Calculations with WC in GPAW 26.7.0, one candidate at a time, are to find which of 9 crystals of four elements has a band gap of 0.899 eV within 0.050 eV. Before these calculations, the structures were relaxed with PBE. For all candidates, the mean atomic mass is known in advance:

```
candidate	mean atomic mass (u)
ZrInCuBi (P4/nmm)	119.6
SrSn2PbO6 (I-42m)	62.8
In2TlSbS4 (I-42m)	85.5
Li2TaNbSe6 (R3)	76.2
Y2ScAsN4 (Pmm2)	44.2
BaTiSi3O9 (P-6c2)	29.5
GaInSbP (P3m1)	84.3
Hf2Pb2P3Cl3 (P-6m2)	97.1
AlFeBi2O6 (Amm2)	59.7
```

For crystals of four elements, earlier results show that a higher mean atomic mass mostly goes with a smaller band gap, and this guides the choice.

First, GaInSbP is calculated, giving 0.000 eV. Since the result is too low, AlFeBi2O6 is taken next, with its lower mean atomic mass of 59.7 u. It gives 0.928 eV. This crystal is therefore the one sought, found after two runs.